A value of the strain along [0001] under uniaxial stress is sought for which Ga2O3 (R-3c) has a transverse strain of −0.238 %, within 0.050 %. The transverse strain is calculated with PBEsol using VASP. Only the settings -2, -1, +1 and +2 % can be used for runs.

The first run, at +2 %, gives −0.452 %. The current value being too low, the next setting is taken on the side indicated by the fact that a crystal that is stretched in one direction usually shrinks across it. At +1 %, −0.230 % is found. The target of −0.238 % is thus reached at +1 %, with −0.230 %. The exact target, −0.238 %, corresponds to about +1.04 % when the runs are interpolated.